A search among films with (010) faces that contain nitrogen for a given minimum direct gap

The aim is to identify, among 9 films with (010) faces that contain nitrogen, one with a minimum direct gap of 2.09 eV within 0.06 eV. The candidates are calculated one after the other with PBE in VASP. Values of the mean nearest-neighbour distance are available from earlier calculations for all candidates and are summarised in the following table.

```json
[
  {"candidate": "Sc3Al2N5(010)", "crystal structure": "Immm", "film": "4.4 Å", "mean nearest-neighbour distance (Å)": 2.0860},
  {"candidate": "YSc2N3(010)", "crystal structure": "Immm", "film": "4.7 Å", "mean nearest-neighbour distance (Å)": 2.1715},
  {"candidate": "ZrWN2O2(010)", "crystal structure": "Pc", "film": "15.3 Å", "mean nearest-neighbour distance (Å)": 1.9371},
  {"candidate": "YSc2In2N5(010)", "crystal structure": "Imm2", "film": "7.0 Å", "mean nearest-neighbour distance (Å)": 2.2778},
  {"candidate": "GaInN2(010)", "crystal structure": "Pmc2_1", "film": "5.9 Å", "mean nearest-neighbour distance (Å)": 1.9762},
  {"candidate": "Sc2AlIn2N5(010)", "crystal structure": "Imm2", "film": "9.1 Å", "mean nearest-neighbour distance (Å)": 2.1790},
  {"candidate": "GaAl3N4(010)", "crystal structure": "Cm", "film": "6.3 Å", "mean nearest-neighbour distance (Å)": 1.8391},
  {"candidate": "MgGeN2(010)", "crystal structure": "Pna2_1", "film": "13.3 Å", "mean nearest-neighbour distance (Å)": 1.9017},
  {"candidate": "YScIn2N4(010)", "crystal structure": "C2/m", "film": "6.7 Å", "mean nearest-neighbour distance (Å)": 2.1627}
]
```

The choice is guided by a trend seen in earlier results for films with (010) faces that contain nitrogen: among them, a larger mean nearest-neighbour distance mostly goes with a smaller minimum direct gap.

As the first candidate, YSc2N3(010) is taken. Its minimum direct gap comes out as 0.53 eV. This result is too low, so a crystal with a smaller mean nearest-neighbour distance is taken next: GaAl3N4(010), with a mean nearest-neighbour distance of 1.8391 Å. It gives 2.46 eV. A straight line through the last two points meets the target at a mean nearest-neighbour distance of about 1.9028 Å. The candidate nearest to this among those left is MgGeN2(010) (1.9017 Å), which gives 2.12 eV. The target of 2.09 eV is met within the tolerance, and the search among the crystals ends here.